Here we search for the biaxial strain in the (0001) plane that brings the density of GeSn (P3m1) to 5.45 g/cm³, to within 0.02 g/cm³. Each trial is a calculation with PET-OMat-S in UPET 0.3.1. Only -2.4, -1.2, 0, +1.2 and +2.4 % are available as settings for the runs, and any answer must be chosen from among them.

To get started, we calculate at 0 % and obtain 5.26 g/cm³. Because the current value is too low, we need to push it the other way. Here a basic physical fact helps: stretching a crystal usually lowers its density. Following it, we choose −2.4 % and obtain 5.46 g/cm³. That result is close enough to the target, 5.45 g/cm³, and the search ends after two runs.